A crystal with a Young's modulus of 65 GPa, within 10 GPa, was sought among 14 crystals that contain vanadium. The Young's modulus was calculated for one candidate after another with SevenNet-0 in SevenNet.

Earlier calculations have already provided the formation energy of every candidate. These values are listed here:

```
candidate   structure  formation energy (eV/atom)
Ta2VN3          P-6m2                       −0.94
Hf2VRu3Si3       Amm2                       −0.83
VCrB2             P-1                       −0.75
V2CoRuSi2        R-3m                       −0.24
Ti4V2CN         P-3m1                       −0.61
Ta3VC4          Pm-3m                       −0.54
Nb5VPt2         P-4m2                       −0.35
HfTaVN3           P-6                       −1.03
V4AlTe8         F-43m                       −0.37
V6SnSb           Pm-3                       −0.10
V2CrWN4         P-3m1                       −0.72
VMnSb2          P-3m1                       −0.01
HfV3CN3          P4mm                       −1.04
V4Fe4BiSb3      P-43m                       −0.01
```

Earlier results for crystals that contain vanadium show that those with a higher formation energy mostly have a lower Young's modulus, and this was used to guide the choice of candidates.

1. The first calculation was done for V6SnSb and gave a Young's modulus of 126 GPa.
2. To bring the result down, VMnSb2 was taken next, as its formation energy of −0.01 eV/atom is higher. It gave 64 GPa.

This agrees with the target of 65 GPa within the tolerance, and the search was concluded with this crystal. In total, two runs were made.